Question: which biaxial strain in the (0001) plane brings the in-plane stress of GaInSbN (P3m1) to 1.23 GPa, within 0.10 GPa? Method: PBEsol in VASP 6.6.1. Runs are available only at -1, -0.5, +0.5 and +1 %.

At +0.5 %, the first result is 0.63 GPa.

The last result was too low. The choice of the next setting follows from the fact that more stretching needs more tensile stress. That setting is +1 %. It yields 1.25 GPa.

The result meets the target within the tolerance. No further runs are needed.